Search among crystals of four elements for a crystal with a specified transverse speed of sound

To identify a crystal with a transverse speed of sound of 3.936 km/s (tolerance 0.080 km/s) among 12 crystals of four elements, MACE-MPA-0 calculations were run in MACE for one candidate at a time. Earlier calculations had given the volume per atom of every candidate. These values are collected in the following table.

<table>
<tr><th>candidate</th><th>structure</th><th>volume per atom (Å³)</th></tr>
<tr><td>NbCrMo2N4</td><td>P-3m1</td><td>9.9</td></tr>
<tr><td>CoNi2IrSi8</td><td>R-3m</td><td>13.8</td></tr>
<tr><td>MgZnGeS4</td><td>Imma</td><td>20.0</td></tr>
<tr><td>K2TaVO6</td><td>Amm2</td><td>12.9</td></tr>
<tr><td>AlAgPt2Mo12</td><td>P2/m</td><td>15.7</td></tr>
<tr><td>Ge3SnPb3C</td><td>Amm2</td><td>27.6</td></tr>
<tr><td>Cr2AlSbSe6</td><td>R3</td><td>24.2</td></tr>
<tr><td>MgCdS2O8</td><td>Amm2</td><td>12.5</td></tr>
<tr><td>LaLu3Y2O9</td><td>Cm</td><td>13.9</td></tr>
<tr><td>KLaZr2O6</td><td>Fm-3m</td><td>14.5</td></tr>
<tr><td>YScC3N6</td><td>Cm</td><td>12.2</td></tr>
<tr><td>Mg4SiSnO8</td><td>C2/m</td><td>11.0</td></tr>
</table>

Candidates were selected using the trend found earlier for crystals of four elements: a larger volume per atom mostly came with a lower transverse speed of sound.

The search began with AlAgPt2Mo12, which gave 2.638 km/s. Since the value fell short of the target, the next candidate had a smaller volume per atom. This was NbCrMo2N4 (9.9 Å³), which gave 4.561 km/s. The straight line through the previous two results reached the target at a volume per atom of about 11.8 Å³. Among those left, YScC3N6 was nearest, at 12.2 Å³, and its result was 3.645 km/s. According to a linear estimate, the target corresponded to a volume per atom of about 11.5 Å³. The next candidate was Mg4SiSnO8 (11.0 Å³), which gave 4.286 km/s. The search ended without a match. From the results obtained and the rule that guided the search, the volume per atom of the wanted crystal was expected to lie between 11.0 Å³ and 12.2 Å³, but none of the untried candidates fell in that range. The closest result was that of YScC3N6, at 3.645 km/s.